## Finding the right share of N replaced by O for a target distance to the site's neighbours in CaCd2C3N6 (C2/m)

Using PBEsol in Quantum ESPRESSO, I looked for the share of N replaced by O at which the distance to the site's neighbours of CaCd2C3N6 (C2/m) equals 1.234 Å to within 0.001 Å. The settings available to me were limited to 0, 5.56, 8.33 and 16.67 %.

The first calculation, at 8.33 %, comes out at 1.215 Å.

The result is too low, and I do not yet know which way to turn. At 0 %, I get 1.234 Å.

This falls within the tolerance, and I stopped there.